## Search among crystals of four elements for a target band gap

This page records a search among 13 crystals of four elements for a band gap of 1.51 eV, within 0.20 eV. Each candidate is calculated in turn with PW91 in ABINIT. The calculations were done on structures that had previously been relaxed with r2SCAN.

The candidates are listed with their known mean atomic mass.

```
candidate   structure  mean atomic mass (u)
Ti3TaSi3Ge         Pm                  60.2
Na2TaNbO6        Pmm2                  41.6
ZrTi3Si3Ge         Pm                  49.0
Cs2AgSbI6       Fm-3m                 125.7
Ti2AlW2C3        P3m1                  65.8
MgHf2ZnO6          R3                  54.3
Rb4B4Se9S3         P1                  59.6
Cs2AgSbCl6      Fm-3m                  70.8
TaNb2WMo         Amm2                 129.3
Ge2SnS4O2          P1                  47.1
TaSiSnC          Pmm2                  84.9
CsRbAs2O4      Pmc2_1                  54.0
Rb2B2SeS5        P2_1                  43.2
```

For crystals of four elements, earlier results indicate that the band gap is mostly smaller when the mean atomic mass is higher. This trend was applied when selecting candidates. The search is started with MgHf2ZnO6. Its band gap is found to be 4.35 eV. The result is above the target. Cs2AgSbI6, whose mean atomic mass is higher (125.7 u), is calculated next, and 0.36 eV is obtained. Since the value is too low, a lower mean atomic mass is looked for. TaSiSnC (84.9 u) is chosen and gives 0.00 eV. For TaSiSnC, the value moved away from the target, contrary to the rule of thumb. The mean atomic mass is therefore not the only factor, and the search goes on. With the result below the target, Rb4B4Se9S3 is calculated next, as its mean atomic mass of 59.6 u is lower. This yields 1.68 eV. This crystal is therefore the one that was sought, and the search ends after four runs.